**Finding the biaxial strain in the (0001) plane that gives LuYRu6C4 (P6/mmm) a target volume per atom**

The goal is a volume per atom of 12.413 Å³, within 0.020 Å³, for LuYRu6C4 (P6/mmm), and the setting we vary is the biaxial strain in the (0001) plane. All runs use PBEsol in GPAW. The calculations can only be carried out at 0, +0.75, +1.5 and +2.25 %, so the answer has to come from among these settings.

The search begins at 0 %, where the value is 12.175 Å³.

Our current value is too low. Physics points the way here: stretching a crystal usually gives it more volume. Following that, we moved to +1.5 % and obtained 12.411 Å³. The result is within the tolerance, which completes the search after two runs.